At which pressure does the lattice parameter b of Sr2TaBiO6 (Pmm2) come to 7.53 Å, within 0.01 Å? This question is answered here with r2SCAN calculations in VASP 6.6.1. Only the settings 0, 2, 4 and 6 GPa were available for the runs.

At 2 GPa, the first calculation gives 7.69 Å. Physics gives a clear hint here: pressure usually shortens the lattice parameters. With the value too high, the next setting to try was 4 GPa, and it produced 7.59 Å. A linear estimate from the last two runs puts the target near 5.2 GPa, so I chose the nearest available setting, 6 GPa, where the result is 7.52 Å. This meets the target of 7.53 Å within the tolerance, which brought the search to an end.